Finding the biaxial strain in the plane normal to [111] that gives SrTiO3 (cubic perovskite) a target pressure

The goal is the biaxial strain in the plane normal to [111] that brings the pressure of SrTiO3 (cubic perovskite) to 2.60 GPa, within 0.30 GPa. We calculate with PBEsol in the unnamed plane-wave code. Runs exist only at the following settings: -2.5, -2, -1.5, -1 and -0.5 %.

The search begins at -1.5 %, which gives 3.94 GPa. The value so far is too high. Since stretching a crystal lowers the pressure in it, the search moves to -0.5 %, which gives 1.28 GPa. Drawing a straight line through the last two results, we expect the target at about -1.00 %. The run at -1 %, the nearest option, yields 2.59 GPa. With this result inside the tolerance, the search is complete.